**Finding the biaxial strain in the (001) plane that gives SiGe (Pmna) a set mean nearest-neighbour distance**

The question is which biaxial strain in the (001) plane brings the mean nearest-neighbour distance of SiGe (Pmna) to 2.3516 Å, within 0.0010 Å. Each run uses r2SCAN in VASP. Available settings for runs: -3, -2, -1 and 0 %, and none in between.

The first run, at 0 %, gives 2.3802 Å.

Because stretching a crystal usually moves its atoms apart, a value that is too high points to -1 %. That setting gives 2.3707 Å.

On a straight line through the last two points, the target lies at about -3.0 %. A run at the nearest setting, -3 %, gives 2.3515 Å.

That meets the target of 2.3516 Å within tolerance. The search stops here, after three runs.